For ZrCo2Si6 (P-3m1), the volume per atom should reach 14.54 Å³, give or take 0.03 Å³. The setting varied is the biaxial strain in the (11-20) plane, and each run uses PBE in Quantum ESPRESSO. Runs are available only at the following settings: -2, -1, 0, +1 and +2 %.

A first run at 0 % yields 14.72 Å³. Going to -2 % is the natural next step, because the value is too high and stretching a crystal usually gives it more volume. The run at -2 % gives 14.40 Å³. The last two runs, joined by a straight line, give an estimate of about -1.1 %. The next run therefore goes to -1 %, the nearest available setting, giving 14.56 Å³. That is within the tolerance of the target, so the search ends after three runs in total.